The question is at which share of Se replaced by S the lattice parameter a of NbPtTe2Se2 (single layer) comes to 3.686 Å, within 0.004 Å. It was answered by calculations with r2SCAN using VASP. Calculations can be performed only at the following settings: 0, 50, 75 and 100 %.

A first run was made at 100 % and gave 3.612 Å. Since the first run, at the outermost setting, gave too low a value, only one direction was left open. Accordingly, 50 % was examined next, and 3.643 Å was obtained.

Since the last step approached the target without reaching it, the setting was moved further, to 0 %, yielding 3.686 Å. This result is within the tolerance, so the search was concluded.